## Searching crystals that contain phosphorus for a target band gap

Using LDA in GPAW 26.7.0, we calculate the band gap of 12 crystals that contain phosphorus one by one until one reaches 5.025 eV, within 0.200 eV. Before these calculations, the structures had been relaxed with another method, PBEsol.

The table below lists each candidate with its mean atomic mass, which is known in advance.

| candidate | structure | mean atomic mass (u) |
|---|---|---|
| LaP3O9 | C222_1 | 28.9 |
| Y2PCl3 | P4/mmm | 52.5 |
| ScPO4 | I4_1/amd | 23.3 |
| BaNa2MgP2O8 | P-3m1 | 28.4 |
| Na4HgP2 | R-3m | 50.6 |
| AlGa6InAs2P6 | P1 | 56.0 |
| TaNb3As2P2 | Cm | 83.9 |
| Al2In2As3P | Fmm2 | 67.4 |
| NbGaP | P-62m | 64.5 |
| In3SbP2 | Imm2 | 88.0 |
| Ga3SbPN | Cm | 62.7 |
| SiPbP2 | P3m1 | 74.3 |

Within crystals that contain phosphorus, the band gap has mostly been smaller where the mean atomic mass is higher, according to earlier results. This rule, limited to crystals that contain phosphorus, steers the choice of candidates.

The first calculation, for In3SbP2, gives a band gap of 0.000 eV. Because this is too low, we try LaP3O9, which has a lower mean atomic mass (28.9 u), and obtain 4.994 eV. This crystal is the one that was looked for, so the search ends here.